At which share of Na replaced by Ag does the lattice parameter a of Na2Se (antifluorite) reach 6.5227 Å, within 0.0200 Å? We answer this with r2SCAN calculations in GPAW 26.7.0. Keep in mind that runs exist for 0, 37.5, 62.5 and 100 % only.

We start at 37.5 % and get 6.5732 Å.

Too high so far. Since one run says nothing about the direction, we add a run at 62.5 %. It gives 6.4794 Å.

Between 37.5 % and 62.5 % there is no other setting to try, and the target of 6.5227 Å falls between their results. Neither result is within the tolerance. We report 62.5 % as the closest, with 6.4794 Å, and note that a straight line between the two results crosses 6.5227 Å at about 51 %.